## Finding the pressure that gives BaSrZr2O6 (P4/mmm) the wanted mean nearest-neighbour distance

The question is simple to state: what pressure gives BaSrZr2O6 (P4/mmm) a mean nearest-neighbour distance of 2.2398 Å, to within 0.0010 Å? Calculations with rigid-ion Morse in LAMMPS provide the answer. For this question, I am limited to 0, 1.5, 3, 4.5 and 6 GPa.

The first run, at 0 GPa, gives 2.2601 Å.

My result is too high at this point. Since pressure usually brings the atoms closer together, the next setting should be 3 GPa. It gives 2.2481 Å.

Fitting a straight line through the two latest runs, I estimate 5.1 GPa. At 4.5 GPa, the closest setting available, the value is 2.2424 Å.

Going in the same direction, I try 6 GPa next, since the last step did not go far enough. It gives 2.2370 Å.

Neither 4.5 GPa nor 6 GPa gives a result within the tolerance, although the target of 2.2398 Å lies between them and no setting is available in between. The closest is 4.5 GPa with 2.2424 Å. Interpolating linearly, I estimate that the target is reached at about 5.2 GPa.